I have 13 films with (11-20) faces that contain nitrogen to choose from and want one with an ionisation energy of 5.963 eV, within 0.090 eV. The ionisation energy is calculated with HSE06 in VASP 6.6.1, candidate by candidate. Before these calculations, I relaxed the crystal structures with PBEsol.

The following table lists the band gap for every candidate, as known from earlier calculations.

```
candidate            crystal structure                    film  band gap (eV)
In20As3P15N2(11-20)                  –  10 Å, N at the surface          1.474
MgSnN2(11-20)                     P3m1                   6.8 Å          1.412
YScAlN3(11-20)                    P3m1                   8.0 Å          1.709
AlBN2(11-20)                      P3m1                   5.7 Å          3.501
MgGeN2(11-20)                     P3m1                   8.0 Å          1.970
Al2PN(11-20)                      P3m1                   8.6 Å          1.954
MgTiIn2N4(11-20)                 P-6m2                   8.8 Å          1.223
ScGaN2(11-20)                     P3m1                   6.7 Å          3.053
BaHfN2(11-20)                      R3m                   5.5 Å          0.983
ScInN2(11-20)                     P3m1                   7.1 Å          2.346
GaAlN2(11-20)                     P3m1                   9.4 Å          3.610
NaSnN(11-20)                    P6_3mc                   5.0 Å          1.005
InAlN2(11-20)                        –  8 Å, In at the surface          2.138
```

Earlier results on films with (11-20) faces that contain nitrogen link a larger band gap to a higher ionisation energy in most cases, and I rely on that when picking candidates. First I calculate MgTiIn2N4(11-20), which gives 4.857 eV. Too low, so the next candidate should have a larger band gap. I pick InAlN2(11-20), with 2.138 eV, which gives 5.995 eV. With this crystal I have found the one with 5.963 eV, after two runs in all.